Selecting one of the crystals of four elements by its band gap

Calculations with r2SCANh in VASP 6.6.1 are run on 10 crystals of four elements, one after the other, until one has a band gap of 0.98 eV within 0.07 eV. Before these calculations, all structures had been relaxed with r2SCAN.

Known values of the mean atomic mass for all candidates:

```
candidate             mean atomic mass (u)
CaSiAsP (I2_12_12_1)                    44
Be2GeSnAs4 (I-4)                        64
AlGa4InP6 (P3m1)                        51
CaCu2GeTe4 (I-42m)                      94
CdHgTeSe (Pmm2)                        130
CdHgTeSe (P222_1)                      130
MgZn2CdTe4 (Pmm2)                       97
ZrTiPd2Sn2 (P-4m2)                      98
KScHf2O6 (I-42m)                        54
ZrTi3Pd4Sn4 (P-43m)                     95
```

Earlier results for crystals of four elements show that those with a higher mean atomic mass mostly have a smaller band gap. This guides the choice. We start with CaSiAsP, which gives 1.94 eV. The value is above the target, so we pick a higher mean atomic mass. Be2GeSnAs4 has 64 u and gives 1.38 eV. Too high. Next is CaCu2GeTe4, whose mean atomic mass is higher at 94 u. The result is 1.30 eV. This is too high. A crystal with a higher mean atomic mass is next: ZrTiPd2Sn2, with 98 u. It gives 0.95 eV. This crystal matches the target. No further candidates are needed.